Calculations with PW91 in SIESTA were used to determine at which strain along [0001] under uniaxial stress the Fermi velocity of AlCu (R-3m) comes to 9.66 ×10⁵ m/s, within 0.02 ×10⁵ m/s. Runs are available at -1.2, 0, +1.2 and +2.4 % and at no other settings, which means the setting in question can only be one of these.

The search begins at 0 %, where the result is 9.80 ×10⁵ m/s.

As the result is too high and the direction of change is not yet known, the next run is placed at -1.2 %, which yields 9.90 ×10⁵ m/s.

A straight line through the last two runs reaches the target at about +1.7 %, so the nearest available setting, +1.2 %, is taken next and gives 9.67 ×10⁵ m/s.

This lies within the tolerance, so the search ends here after three runs.